**Memo: which of the crystals that contain antimony meets the wanted elastic constant C11**

Out of 13 crystals that contain antimony, I want one whose elastic constant C11 comes to 187 GPa within 6 GPa. The calculations use LDA in CP2K, and I do them for one candidate at a time. For each candidate, the volume per atom is known from earlier calculations:

```
candidate	volume per atom (Å³)
AlInSbN (R3m)	20.830
SnSb2Te2Se2 (R3m)	28.215
BiSbSe3 (R3m)	26.405
In3SbAs2 (I-4m2)	29.609
GaSb (zinc blende)	27.760
Al2GaInSb4 (P-4m2)	29.481
SnSb2Te2Se2 (R-3m)	27.375
AgSbI4 (P3m1)	32.650
AlGaSbP (P3m1)	23.707
Cd2BiSbO6 (R3)	13.502
Al2SbAs (P3m1)	25.270
SiPbSb2 (R3m)	33.389
GaInSb2 (P3m1)	30.789
```

Earlier results for crystals that contain antimony show that those with a larger volume per atom mostly have a lower elastic constant C11. This relation guides the choice among the candidates.

1. First run: GaInSb2, giving 87 GPa.
2. Since the result is below the target, I picked a crystal with a smaller volume per atom: AlInSbN, at 20.830 Å³. It gives 106 GPa.
3. Below the target, so next comes Cd2BiSbO6, whose volume per atom is smaller at 13.502 Å³. It gives 228 GPa.

Result: no match. Based on the results so far and the search rule, the crystal I am looking for should have a volume per atom between 13.502 Å³ and 20.830 Å³, but none of the untried candidates falls in that range. The closest was Cd2BiSbO6, at 228 GPa. Total effort: three runs.